At which share of Zn replaced by Ni does ZnPt (P4/mmm) attain a density of states near the Fermi level of 1.11 states/eV per atom, within a tolerance of 0.06 states/eV per atom? Calculations with PBE in VASP are used to answer this. Calculations are available only at the following settings: 0, 33.3, 66.7 and 100 %.

An initial calculation at 100 % yields 1.46 states/eV per atom.

At the extreme setting used first, the computed value is too high. The remaining settings lie on a single side, and 66.7 % is taken next. It gives 1.15 states/eV per atom. The result matches the target within the tolerance, and the workflow stops after two runs.